Which of the crystals of space group Imm2 has the wanted formation energy

Using PBE in VASP, candidates from 13 crystals of space group Imm2 are calculated one after the other until one has a formation energy within 0.070 eV/atom of -0.927 eV/atom.

The mean atomic mass of each candidate is already known and is listed below.

| candidate | mean atomic mass (u) |
|---|---|
| Ta2CN | 97 |
| Ta4Al7Co | 81 |
| AlNiCu | 50 |
| DyTiFe5Co6 | 65 |
| Nb3AsP2 | 69 |
| BaZrAl2O6 | 38 |
| BaSrRu2O6 | 52 |
| Zr3Hf | 113 |
| FeNiPt | 103 |
| W2SiGeO8 | 50 |
| ZrHf3 | 157 |
| CoCu3Ag | 71 |
| Ca3Al2GaSb | 52 |

Earlier results for crystals of space group Imm2 show that those with a higher mean atomic mass mostly have a higher formation energy. This guides the choice among the candidates.

The search starts with Ta4Al7Co, whose formation energy comes out at -0.234 eV/atom. The result lies above the target, so the search moves to a lower mean atomic mass. BaSrRu2O6, at 52 u, gives -1.764 eV/atom. The two most recent results, joined by a straight line, point to a mean atomic mass of roughly 68 u. Nb3AsP2, with 69 u, is the nearest remaining candidate, and its calculation gave -0.908 eV/atom. This is the crystal we were looking for, so the search stops here.